This search aims to find which of 14 films with (111) faces reaches a surface energy of 1.26 J/m², to within 0.07 J/m². The calculations use PET-OMat-S in UPET 0.3.1, one crystal after another. For every candidate, the mean nearest-neighbour distance is known from previous calculations, as the following table shows.

```
candidate   crystal structure    film  mean nearest-neighbour distance (Å)
IrSi2(111)           fluorite   6.6 Å                                2.428
Cr(111)                   bcc   4.9 Å                                2.250
Pd(111)                   fcc  20.1 Å                                2.784
HfRh3(111)         Cu3Au type   4.5 Å                                2.658
Co3Mo(111)         Cu3Au type   6.1 Å                                2.490
FeNi3(111)         Cu3Au type   6.0 Å                                2.472
Ni(111)                   fcc  12.0 Å                                2.465
NiCu2(111)           fluorite  15.9 Å                                2.339
TaCo3(111)         Cu3Au type  10.4 Å                                2.532
FePt3(111)         Cu3Au type   6.7 Å                                2.714
CeAl3(111)         Cu3Au type   9.9 Å                                2.921
Ag2Ru(111)       antifluorite  10.8 Å                                2.660
La3Sn(111)         Cu3Au type   8.7 Å                                3.456
YPb3(111)          Cu3Au type   8.5 Å                                3.280
```

For films with (111) faces, previous calculations show that those with a larger mean nearest-neighbour distance usually have a lower surface energy, and the search makes use of this trend.

For Co3Mo(111), the first crystal tried, the result is 2.45 J/m².

That is too high, so the next candidate should have a larger mean nearest-neighbour distance: CeAl3(111), with 2.921 Å. It gives 0.96 J/m².

A straight line through the last two results puts the target at a mean nearest-neighbour distance of about 2.834 Å. Of the crystals left, Pd(111) comes closest with 2.784 Å, and it gives 1.27 J/m².

That falls inside the tolerance, so this is the crystal the search set out to find.